### Matching the volume per atom of KMg4As2P (P4/mmm) to a target through the pressure

At which pressure does the volume per atom of KMg4As2P (P4/mmm) reach 23.3 Å³, within 0.1 Å³? Calculations with PET-OMAD-S in UPET answer this. No setting other than 0, 1, 2, 3 and 4 GPa can be run.

The run at 3 GPa comes first and gives 22.0 Å³. With the value too low and given that pressure lowers the volume per atom, the search continues at 2 GPa: 22.6 Å³.

A straight line through the last two runs reaches the target near 0.8 GPa. The nearest available setting, 1 GPa, gives 23.3 Å³. The result is within tolerance, which ends the search after three runs.

In order of execution, the runs were as follows.

```
pressure (GPa)  volume per atom (Å³)
3                               22.0
2                               22.6
1                               23.3
```